This memo reports a search among 11 crystals that contain arsenic for one with a Young's modulus of 25 GPa, to within 4 GPa. Candidates are calculated one after another with SevenNet-l3i5 using SevenNet 0.13.0. The table below lists the formation energy of each candidate, taken from earlier calculations.

| candidate | structure | formation energy (eV/atom) |
|---|---|---|
| Bi5SbAs6 | Cm | 0.0456 |
| LaTiAsO6 | P312 | -2.5379 |
| CsSrFe4As4 | C2/m | -0.3896 |
| Al2Ga2InAs5 | Imm2 | -0.3804 |
| In5SbAs4 | Cm | -0.2045 |
| Al2Ga3As2P3 | Imm2 | -0.4667 |
| Li6NbAsO8 | P2 | -2.0721 |
| Ni3PtAs8 | R-3 | -0.3318 |
| AlIn2SbAs2 | Imm2 | -0.2345 |
| Sb5As3 | R3m | 0.0046 |
| Mg14SiAs | Amm2 | 0.0087 |

Earlier results for crystals that contain arsenic show that those with a higher formation energy mostly have a lower Young's modulus. This guides the choice of candidates. The first candidate is Li6NbAsO8, and its Young's modulus comes out as 124 GPa. That is too high, so a crystal with a higher formation energy is next: Bi5SbAs6, with a formation energy of 0.0456 eV/atom. It gives 25 GPa. Target of 25 GPa met. This crystal is the one the search was after.